Screening crystals that contain silicon for a wanted value of band gap

I want to find, among 10 crystals that contain silicon, one with a band gap of 2.852 eV within 0.100 eV. Each candidate is calculated separately with revPBE in GPAW. All structures were first relaxed with PBEsol, and I used them as they were.

For every candidate the mean atomic mass is known beforehand:

| candidate | structure | mean atomic mass (u) |
|---|---|---|
| SiGeO4 | I4_1md | 27.45 |
| Si3Ge4Sn | P-43m | 61.69 |
| MgSiP2 | I-42d | 28.58 |
| ZrSiC2 | P6_3mc | 35.83 |
| Si2GeO6 | C222 | 24.98 |
| Ti2SiGeN4O2 | P1 | 28.45 |
| SiGeSn | P3m1 | 73.14 |
| SiGe4Sn3 | P-43m | 84.34 |
| TiSiC2 | P6_3mc | 24.99 |
| Si4Ge5Sn | Cm | 59.42 |

Among crystals that contain silicon, a higher mean atomic mass has mostly gone with a smaller band gap in earlier results, and this guides my choice. First I calculate MgSiP2: 1.329 eV. Since that falls short, I pick Si2GeO6, with the lower mean atomic mass of 24.98 u. Its result is 4.801 eV. A straight line through the last two results puts the target at a mean atomic mass of about 27.00 u. Of the crystals left, SiGeO4 comes nearest (27.45 u), and it gives 2.888 eV. This crystal is the answer, and I need no further candidates.